This search looks for the thickness of a film with (001) faces that gives AlN (rock salt) an ionisation energy of 4.85 eV, to within 0.01 eV. Each run is a PBEsol calculation in GPAW. Calculations are available only at 6.1, 8.1, 10.1 and 12.2 Å.

The search starts at 8.1 Å. This gives 4.89 eV. The value is above the target. The direction is not yet known, so a second run follows at 12.2 Å. The result is 4.82 eV. Since the target lies between the values at 8.1 Å and 12.2 Å, the next setting is 10.1 Å. It yields 4.85 eV. The result lies within the tolerance. No further runs were needed.